# The mean nearest-neighbour distance of SiGe2Sn (I-42d) as a function of strain along [001] under uniaxial stress

At what strain along [001] under uniaxial stress is the mean nearest-neighbour distance of SiGe2Sn (I-42d) equal to 2.471 Å, within 0.001 Å? We settle this with PET-MAD-S 1.6 calculations in UPET 0.3.1. Keep in mind that the runs are limited to -1, 0, +1 and +2 %.

Our first calculation is at +2 %, and it gives 2.478 Å.
We are too high at the moment. Recall that stretching a crystal usually moves its atoms apart. Following that, we try 0 % next, which gives 2.471 Å.
That is within the tolerance, so the search ends here after two runs.